This search looks for the pressure that brings the volume per atom of ZnSnO2 (P4mm) to 15.490 Å³, within 0.050 Å³, using PBE+D3(BJ) in SIESTA 5.4.2. Possible settings: 0, 0.5, 1, 1.5 and 2 GPa only.

Run one is at 0.5 GPa and gives 16.086 Å³. Pressure lowers the volume per atom. With the current value too high, that points to 1.5 GPa, which gives 15.490 Å³. Target reached within the tolerance after two runs, so no further runs are needed.